Searching among crystals with the antifluorite structure for a target bulk modulus

Calculations with LDA in CP2K are used to identify which of 8 crystals with the antifluorite structure has a bulk modulus of 134 GPa, to within 5 GPa. They are done one candidate at a time. Earlier calculations give the volume per atom for each candidate, as shown below.

```
candidate  volume per atom (Å³)
Rb2Te                     47.82
Zn2Ge                     16.85
Ca2Si                     29.23
Cu2C                       9.71
Mg2Si                     20.79
K2Te                      42.05
Cs2Te                     54.56
Na2Te                     30.44
```

The choice is guided by earlier results for crystals with the antifluorite structure, which show that those with a larger volume per atom mostly have a lower bulk modulus.

The calculation for Cu2C, the first candidate, yields 220 GPa. Since the value lies above the target, Ca2Si follows, with its larger volume per atom of 29.23 Å³. It yields 42 GPa. From the last two results, a linear estimate places the target near a volume per atom of 19.14 Å³. Mg2Si, with 20.79 Å³, is the nearest candidate left and gives 57 GPa. Since the value lies below the target, Zn2Ge follows, with its smaller volume per atom of 16.85 Å³. It yields 78 GPa. The search is therefore concluded without a crystal that meets the target of 134 GPa. On the evidence collected and by the search rule, the volume per atom of the wanted crystal should lie between 9.71 Å³ and 16.85 Å³. No candidate that has not yet been computed lies in this range. Of the crystals examined, Zn2Ge came closest, with 78 GPa.